Among 10 crystals that contain tellurium, I am looking for one with a volume per atom of 31.0 Å³, within 0.5 Å³. I calculate the volume per atom one candidate at a time with MS2 in VASP 6.6.1. The mean atomic mass of each candidate is already known and is listed below.

```
candidate    structure  mean atomic mass (u)
Ba2MnTeO6        Fm-3m                    55
Ge4Te3S          Pm-3m                    88
PbTe         rock salt                   167
Pb2TeSe             Pm                   155
K3NaTe2O6          P-3                    41
Mg3SnTe2Se2       Pmmm                    76
GeSn2Te3         P-3m1                   115
RuTe2             Pa-3                   119
Cd4TeSeS2           Cm                    90
ScGeSbTe4         Cccm                   107
```

For crystals that contain tellurium, the volume per atom is mostly larger where the mean atomic mass is higher, according to earlier results. This guided my choice.

First I calculated Cd4TeSeS2, and the volume per atom is 28.3 Å³. The value is too low. So the next pick is ScGeSbTe4, whose mean atomic mass is higher, at 107 u. It gives 29.9 Å³. Drawing a straight line through the two latest results suggests a mean atomic mass of roughly 119 u. The closest remaining crystal is RuTe2, at 119 u, which yields 21.7 Å³. The result for RuTe2 moved away from the target, against the rule of thumb, so the mean atomic mass is not all that counts. I continue the search. Since the result is too low, I moved to PbTe, whose mean atomic mass is higher at 167 u. The result is 33.6 Å³. A straight line through the last two results puts the target at a mean atomic mass of about 157 u. Of the remaining candidates, Pb2TeSe comes nearest (155 u), and it gives 31.0 Å³. This is the crystal I was looking for, so the search ends after five runs.